This section seeks the strain along [110] under uniaxial stress that brings the density of Ga2FeCo (P4/mmm) to 9.293 g/cm³, within 0.006 g/cm³. The calculations are done with PBEsol in VASP. Within this work, runs are possible at -3.6, -2.4, -1.2 and 0 % and at no other settings.

At -2.4 %, the first run yields 9.258 g/cm³. It is known that stretching a crystal usually lowers its density. With the present value too low, the next run therefore uses -3.6 %, which yields 9.294 g/cm³. Since this result is close enough to the target of 9.293 g/cm³, the search ends.